**What biaxial strain in the (0001) plane gives WMoTe2Se2 (P3m1) the band gap we want?**

The question here is which biaxial strain in the (0001) plane brings the band gap of WMoTe2Se2 (P3m1) to 0.45 eV, within 0.01 eV. We answer it with LDA calculations in Elk 10.4.9. Before these calculations, the structures had been relaxed with rev-vdW-DF2. Results can be obtained for -1.5, 0, +1.5 and +3 % and nothing in between.

A first calculation at 0 % yields 0.50 eV.

The value is above the target, and it is not yet clear which way the setting should change. At -1.5 % the result is 0.55 eV.

A linear estimate from the last two runs points to about +1.5 %. The nearest setting we can use is +1.5 %, and it gives 0.45 eV.

This meets the target of 0.45 eV within the tolerance, so no further runs are needed. In all, the search took three runs.